Calculations with rev-vdW-DF2, run in VASP 6.6.1, are used to find the share of Zr replaced by Pt at which ZrS2 (CdI2 type) has a volume per atom of 21.629 Å³ to within 0.200 Å³. Runs can be performed only at 0, 33.3, 66.7 and 100 %.

First run: 20.949 Å³ at 66.7 %. This is too low, and one run does not show which way to move, so a second run is made at 0 %. It gives 22.380 Å³. A straight line through the last two runs reaches the target at about 35 %. The nearest available setting is 33.3 %, which gives 21.642 Å³. The result is close enough to the target, and no further runs are needed.